## Worked example: which volume per atom yields the wanted pressure for Mn (Pm-3m)

Problem: at which volume per atom does the pressure of Mn (Pm-3m) reach 11 GPa, within 2 GPa? We answer this with calculations using r2SCAN in VASP 6.6.1. The calculations are limited to the settings 10.614, 11.075, 11.998 and 12.46 Å³.

A first calculation at 11.998 Å³ yields -8 GPa. Physics helps here: a smaller volume means a higher pressure. The current value is too low. So we move to 11.075 Å³. Its result is 11 GPa. The value matches the target within the tolerance. The search is complete after two runs.